To find the biaxial strain in the (001) plane at which LiAg2 (cubic Laves) has an in-plane stress of 1.05 GPa (within 0.10 GPa), I did a series of MACE-MPA-0 runs with MACE. I should mention that I'm limited to -2, -1, +1 and +2 %, and runs at any other setting aren't possible.

To begin with I did a run at +1 % and got 0.53 GPa.

Because more stretching needs more tensile stress, a value that is too low tells you which side of the range to search. I therefore went to +2 % and got 0.99 GPa.

That falls within the tolerance, so no further runs were needed.